Goal: which of 12 crystals of space group P4mm has a minimum direct gap of 0.7 eV, within 0.1 eV? Minimum direct gap calculated one candidate at a time, with rVV10 in the unnamed plane-wave code. Earlier calculations give the volume per atom of each candidate. They are listed below.

```
candidate   volume per atom (Å³)
SrSnO2                    17.753
Sr2GeSnF8                 15.412
Ca2TiSnO6                 13.641
SnPbO2                    19.569
CaSnO2                    17.995
GeSnPb2F8                 15.765
CdSnO2                    17.928
MgGe2SnO4                 16.125
GeSn3O4                   17.784
HfTi2Ge3O9                13.286
ZnGeO2                    15.182
GeSnS2                    24.602
```

Earlier results on crystals of space group P4mm: as the volume per atom rises, the minimum direct gap mostly falls. A larger volume per atom usually means a smaller minimum direct gap. This guides which candidate to try.

CdSnO2 first. Result: 1.2 eV. Over target, so larger volume per atom next. Candidate SnPbO2, volume per atom 19.569 Å³. Result: 1.9 eV. Result for SnPbO2 went the wrong way. Volume per atom alone does not decide it. Continuing. Over target, so larger volume per atom next. Candidate GeSnS2, volume per atom 24.602 Å³. Result: 0.7 eV. That matches the target of 0.7 eV. This is the crystal we looked for.